Biaxial strain in the (001) plane as a control on the density of WMo3Si8 (C2/m)

Using SevenNet-l3i5 in SevenNet, we look for the biaxial strain in the (001) plane that brings the density of WMo3Si8 (C2/m) to 7.018 g/cm³, allowing a tolerance of 0.010 g/cm³. Calculations are available only at the following settings: -1.6, -0.8, 0, +0.8 and +1.6 %.

The search opens with a run at 0 %, which gives 7.071 g/cm³.

The current value is too high, and the physics offers a clear guide here: stretching a crystal usually lowers its density. Following this, the search turns to +0.8 %, where the value is 7.018 g/cm³.

This meets the target of 7.018 g/cm³ within the tolerance, which concludes the search after two runs.